This section finds the strain along [001] under uniaxial stress that gives Ta3Nb2VAs3P3 (C2) a density of 9.451 g/cm³. The tolerance is 0.010 g/cm³. PBEsol calculations in VASP are used. Runs are possible only at 0, +1.5, +3 and +4.5 %.

We start at +4.5 %. The result is 9.314 g/cm³. The current result is too low. It is known that stretching a crystal usually lowers its density. This points to +3 %, which gives 9.381 g/cm³.

From a straight line through the last two points, the target lies at about +1.4 %. The run at +1.5 % gives 9.449 g/cm³. The result meets the target of 9.451 g/cm³ within the tolerance. The search ends after three runs.